## Tuning the volume per atom of Si5Sn7 (P3m1) by pressure

The pressure at which the volume per atom of Si5Sn7 (P3m1) equals 29.077 Å³ within 0.040 Å³ is sought. Calculations are carried out with PBE in SIESTA. The available settings are limited to 0, 0.5, 1 and 1.5 GPa, and no runs are possible at other values.

At 0 GPa, a value of 29.675 Å³ is obtained in the first run. The next setting is 1 GPa, since the value so far is too high and pressure lowers the volume per atom. The run with 1 GPa returns 29.084 Å³. With this result inside the tolerance, the search is complete after two runs.